Calculations with PBE in VASP are used to find the pressure at which YNbO4 (Cmmm) has an effective hole mass of 2.17 mₑ, to within 0.01 mₑ. At settings other than 0, 3, 6 and 12 GPa, no runs could be done.

The first run, at 0 GPa, gives 2.37 mₑ. With the first run at the limit of the range and its value too high, only the settings on the far side were left to try. 3 GPa came next and gave 2.30 mₑ. The last two runs give a linear estimate of about 8.6 GPa. The nearest setting to this is 6 GPa, where the result is 2.25 mₑ. A straight line through the last two runs reaches the target at about 10.8 GPa. The nearest available setting is 12 GPa, which gives 2.16 mₑ. This is within the tolerance, so the search ended after four runs.